Screening films with (110) faces for a target ionisation energy

Among 14 films with (110) faces, one with an ionisation energy of 4.937 eV within 0.100 eV is sought. r2SCAN calculations in VASP, one candidate at a time. The structures used had been relaxed with PBEsol.

Each candidate's band gap is already known from earlier calculations:

| candidate | crystal structure | film | band gap (eV) |
|---|---|---|---|
| GaAgSe2(110) | I-42d | 4.2 Å | 2.597 |
| Pb2TeS(110) | P4/mmm | 6.3 Å | 1.126 |
| Y2Sc3N5(110) | I4/mmm | 7.0 Å | 0.564 |
| SiO2(110) | – | 12 Å, O at the surface | 4.658 |
| RbKCl2(110) | – | 9 Å, Rb at the surface | 5.162 |
| PbS(110) | rock salt | 12.5 Å | 1.321 |
| YbH2(110) | Pnma | 7.4 Å | 3.257 |
| SrO(110) | rock salt | 3.6 Å | 2.265 |
| C(110) | diamond | 7.5 Å, H-capped | 2.579 |
| Al2SbP(110) | – | 9 Å, P at the surface | 1.032 |
| BP(110) | zinc blende | 14.4 Å | 0.618 |
| NaBr(110) | rock salt | 12.5 Å | 4.480 |
| KF(110) | rock salt | 9.4 Å | 5.524 |
| In2SbAs(110) | – | 9 Å, As at the surface | 0.900 |

Previous results for films with (110) faces mostly pair a larger band gap with a higher ionisation energy, and candidates are chosen accordingly.

Candidate 1 is Al2SbP(110), with an ionisation energy of 5.289 eV.

The value is above the target, so the next candidate has a smaller band gap. This is Y2Sc3N5(110) (0.564 eV), which gives 3.312 eV.

The last two results, joined linearly, point to a band gap of about 0.949 eV. Of those left, In2SbAs(110) is closest (0.900 eV). Result 4.918 eV.

This crystal is the one looked for, and the search ends here.